Goal: find the pressure at which the lattice parameter c of LaLuAl2O6 (P-3m1) reaches 11.378 Å, within 0.004 Å. Calculated with r2SCAN in VASP. The available settings are 0, 3, 6, 9 and 12 GPa. Nothing in between can be run.

First run at 0 GPa: 11.405 Å.
The result is too high. From physics, pressure usually shortens the lattice parameters. So the search goes to 6 GPa. It gives 11.360 Å.
A line through the last two points hits the target near 3.6 GPa. Closest option is 3 GPa. Got 11.380 Å.
Close enough to 11.378 Å. Search done after three runs.